### Choosing among crystals that contain bismuth by mean nearest-neighbour distance

Which crystal has a mean nearest-neighbour distance of 2.17 Å, within 0.03 Å? There are 10 crystals that contain bismuth to choose from. We calculate the mean nearest-neighbour distance for one at a time, with PET-MAD-S 1.6 in UPET 0.3.1.

Each candidate comes with a known mean atomic mass, shown in the table.

```json
[
  {"candidate": "TaNbBiAs (Cm)", "mean atomic mass (u)": 139},
  {"candidate": "Ge2BiSbTe5 (Cm)", "mean atomic mass (u)": 124},
  {"candidate": "Ca4SnBi (P4mm)", "mean atomic mass (u)": 81},
  {"candidate": "ReBiO4 (Cmcm)", "mean atomic mass (u)": 77},
  {"candidate": "Cs2AgBiF6 (Fm-3m)", "mean atomic mass (u)": 70},
  {"candidate": "Zn4Bi2S (P4/mmm)", "mean atomic mass (u)": 102},
  {"candidate": "Zr2GaBi (Amm2)", "mean atomic mass (u)": 115},
  {"candidate": "B2BiAs (P-4m2)", "mean atomic mass (u)": 76},
  {"candidate": "Hg2GeSnBi3P (P1)", "mean atomic mass (u)": 156},
  {"candidate": "Ba2BiSbO6 (R-3)", "mean atomic mass (u)": 70}
]
```

Among crystals that contain bismuth, a higher mean atomic mass mostly goes with a larger mean nearest-neighbour distance. This is known from earlier results, and it guides our choice. The first candidate is Ca4SnBi. Its mean nearest-neighbour distance comes out as 3.20 Å. We are too high. A crystal with a lower mean atomic mass should help. Ba2BiSbO6 has 70 u and gives 2.18 Å. The search ends here, since this crystal is the one we looked for.